### Tuning the density of MgGeTe3 (Pm) by biaxial strain in the (001) plane

Which biaxial strain in the (001) plane gives MgGeTe3 (Pm) a density of 5.382 g/cm³ within 0.010 g/cm³? Calculations with rev-vdW-DF2 in VASP 6.6.1 answer this. Calculations are available only at -2.4, -1.2, 0, +1.2 and +2.4 %.

A first calculation at 0 % returns 5.305 g/cm³. The current value is too low. It is known that stretching a crystal usually lowers its density. Accordingly, −1.2 % comes next and yields 5.380 g/cm³. This meets the target within the tolerance, which ends the search.